### Screening of crystals of space group R3 that contain silicon for density of states near the Fermi level

The search seeks, among 10 crystals of space group R3 that contain silicon, one with a density of states near the Fermi level of 0.294 states/eV per atom to within 0.020 states/eV per atom, calculating each candidate in turn with LDA in GPAW 26.7.0. Structures had previously been relaxed with PBEsol.

The table lists the known mean atomic mass of every candidate.

| candidate | mean atomic mass (u) |
|---|---|
| Pt3RuSi3Ge | 105.40 |
| FeCo3Si4 | 43.12 |
| V3FeSi4 | 40.13 |
| NiIr3Si4 | 93.46 |
| NiPd3Si4 | 61.29 |
| Co3PdSi4 | 49.44 |
| Mn3FeSi4 | 41.62 |
| Co3NiSi4 | 43.48 |
| NiPt3Si4 | 94.53 |
| Co3PtSi4 | 60.53 |

Earlier results for crystals of space group R3 that contain silicon show that those with a higher mean atomic mass mostly have a lower density of states near the Fermi level, which guides the choice of candidates. Co3NiSi4 is taken first and gives 0.387 states/eV per atom. To lower the result, Co3PdSi4, with a higher mean atomic mass of 49.44 u, is calculated next: 0.419 states/eV per atom. Co3PdSi4 moves the result away from the target, so more than mean atomic mass matters. To lower the result, Co3PtSi4, with a higher mean atomic mass of 60.53 u, is calculated next: 0.425 states/eV per atom. Against the rule of thumb, Co3PtSi4 lies further from the target, a sign that mean atomic mass is not all that counts. To lower the result, NiPd3Si4, with a higher mean atomic mass of 61.29 u, is calculated next: 0.348 states/eV per atom. The value is too high. NiIr3Si4 is calculated next, because its mean atomic mass of 93.46 u is higher. The result is 0.287 states/eV per atom. The search ends here, as this crystal fulfils the requirement.